Search over biaxial strain in the (100) plane for a target volume per atom of KNaMg2As2 (P4mm)

Task: find the biaxial strain in the (100) plane at which KNaMg2As2 (P4mm) has a volume per atom of 24.40 Å³ (tolerance 0.10 Å³). Calculations are run with PET-OMAD-S in UPET. No settings other than -1.5, 0, +1.5 and +3 % can be run.

At 0 %, 24.73 Å³ is obtained.

Result so far: too high. It is known that stretching a crystal usually gives it more volume. Accordingly, -1.5 % was run next and gave 24.16 Å³.

No available setting reaches 24.40 Å³ within the tolerance. The target falls between the results at -1.5 % and 0 %, two neighbouring settings. Of these, -1.5 % is closer, with 24.16 Å³. A linear estimate between the two results places the target at about -0.9 %.